The search covers 10 crystals that contain cobalt, looking for one with a density of 8.995 g/cm³, within 0.200 g/cm³. Each candidate is calculated separately with SevenNet-l3i5 in SevenNet. The mean atomic mass of every candidate is already known and listed below.

| candidate | mean atomic mass (u) |
|---|---|
| Co12PdIr3 (P-6m2) | 86.9 |
| TaCoIrSi2 (Cmme) | 97.7 |
| CoCu3Pt3 (Imm2) | 119.3 |
| Co3NiSi3Ge (R3) | 49.0 |
| Hf3Co2Si3 (Cmcm) | 92.2 |
| CoCuRhIr (P3m1) | 104.4 |
| Co5Ni (P2/m) | 58.9 |
| NbCo4W (P-6m2) | 85.4 |
| HfGaCo (P-62m) | 102.4 |
| Li2CoCl4 (Cmmm) | 30.7 |

Within crystals that contain cobalt, earlier results link a higher mean atomic mass to a higher density in most cases. That link steers the choice.

Calculated first, Hf3Co2Si3 yields a density of 10.059 g/cm³. The value is above the target, so the next choice is NbCo4W, with a lower mean atomic mass of 85.4 u, and it gives 11.433 g/cm³. The result for NbCo4W moved away from the target, against the rule of thumb, so mean atomic mass is not all that counts. The search continues. Since the result is too high, the search turns to Co3NiSi3Ge, whose mean atomic mass is lower at 49.0 u. Its result is 7.152 g/cm³. A straight line through the last two results puts the target at a mean atomic mass of about 64.7 u. Of the crystals left, Co5Ni comes nearest, at 58.9 u, and gives 9.009 g/cm³. This is the crystal the search was looking for, found after four runs.